Sequential PBE calculations in VASP are used to identify, among 13 crystals that contain antimony, a crystal with a density of 5.85 g/cm³ within 0.06 g/cm³. Prior values of mean atomic mass for every candidate are given in the table below.

| candidate | structure | mean atomic mass (u) |
|---|---|---|
| BiSb4O | F-43m | 119 |
| CuSbSe4 | P4mm | 84 |
| GaSb2 | rutile | 104 |
| Ga4Sb3P | I-42m | 84 |
| Ga2SbP3 | P4/mmm | 59 |
| MnSb | zinc blende | 88 |
| InSb2 | R-3m | 119 |
| Al2GaSb3 | P6/mmm | 81 |
| YSb | rock salt | 105 |
| GaSb4 | Im-3m | 111 |
| Sb2Te4O | I-42m | 110 |
| In3SbAs2 | P2 | 103 |
| Ga5Sb3As2 | I-4m2 | 86 |

Previous results for crystals that contain antimony establish a tendency for the density to be higher where the mean atomic mass is higher. The search makes use of this. The search starts with Ga2SbP3: 5.46 g/cm³. The value falls short of the target. Al2GaSb3, whose mean atomic mass is higher at 81 u, is calculated next. It gives 4.75 g/cm³. The result for Al2GaSb3 moved away from the target, contrary to the rule of thumb, indicating that mean atomic mass is not the only factor. Sb2Te4O follows, chosen for its higher mean atomic mass of 110 u. Result: 6.06 g/cm³. A linear estimate in mean atomic mass gives about 105 u. The best match left is YSb (105 u), with 5.85 g/cm³. This crystal meets the criterion. The search ends after four runs.